Screening of bismuth-doped crystals for a chosen change in volume per atom

Target: a change in volume per atom of -0.66 %, within 0.10 %. Candidates: 10 bismuth-doped crystals. Each is calculated in turn with PBE+D3(BJ) in VASP. The distance to the site's neighbours of each candidate is known from earlier calculations. The values are listed below.

| candidate | crystal structure | defect | mean distance to neighbours (Å) |
|---|---|---|---|
| Sb4Te3Se3 | P1 | Bi-doped, cell of 30 atoms | 3.09 |
| TiSn3Se8 | P-3m1 | Bi-doped, cell of 36 atoms | 2.85 |
| Mo2Se3S | P3m1 | Bi-doped, cell of 24 atoms | 2.80 |
| TaSe2 | P6_3/mmc | Bi-doped, cell of 36 atoms | 2.96 |
| GaSe | R3m | Bi-doped, cell of 28 atoms | 2.68 |
| WMoSe2S2 | P3m1 | Bi-doped, cell of 36 atoms | 2.89 |
| MoSeS | P6_3mc | Bi-doped, cell of 24 atoms | 2.85 |
| PtSeS | P-3m1 | Bi-doped, cell of 24 atoms | 2.74 |
| InS | R3m | Bi-doped, cell of 28 atoms | 2.84 |
| W2SeS3 | Pmm2 | Bi-doped, cell of 24 atoms | 2.87 |

Among bismuth-doped crystals, a larger distance to the site's neighbours mostly goes with a smaller change in volume per atom. Earlier results show this. The search uses it as a guide. First, Bi-doped WMoSe2S2 is tried. Its change in volume per atom is 1.31 %. Too high. The next pick is Bi-doped TaSe2, whose distance to the site's neighbours is larger, at 2.96 Å. It gives 0.64 %. The last result is too high. A crystal with a larger distance to the site's neighbours is next. This is Bi-doped Sb4Te3Se3, with a distance to the site's neighbours of 3.09 Å. It gives -0.66 %. This is the crystal looked for. The search concludes.